How to set the biaxial strain in the (111) plane so that HfS2 (Fd-3m) reaches a chosen density

The question is at which biaxial strain in the (111) plane the density of HfS2 (Fd-3m) reaches 5.922 g/cm³, within 0.020 g/cm³. I answered it with PBE calculations in VASP. The settings available are -2, -1, 0, +1 and +2 %. No other values can be run.

Starting at 0 %, the run gives 5.766 g/cm³.

The value so far is too low. Since stretching a crystal usually lowers its density, the next setting to try is -1 %, and that gives 5.860 g/cm³.

Drawing a straight line through the last two points puts the target near -1.7 %. The closest setting I can use is -2 %, and it gives 5.957 g/cm³.

Neither -2 % nor -1 % is within the tolerance, although the target of 5.922 g/cm³ sits between their results and no setting lies between them. The closest result belongs to -2 %: 5.957 g/cm³. A linear estimate places the target at about -1.6 %.